Which share of As replaced by P gives InAs (zinc blende) a transverse speed of sound of 2.33 km/s within 0.02 km/s? Runs with PBEsol in VASP answer this. The available settings are limited to 0, 25, 50, 75 and 100 %.

At 100 %: 2.59 km/s.

The first run used the extreme setting, and its value was too high, so only settings on one side remain. Next is 50 %, giving 2.33 km/s. The search is complete after two runs, as this result lies within tolerance.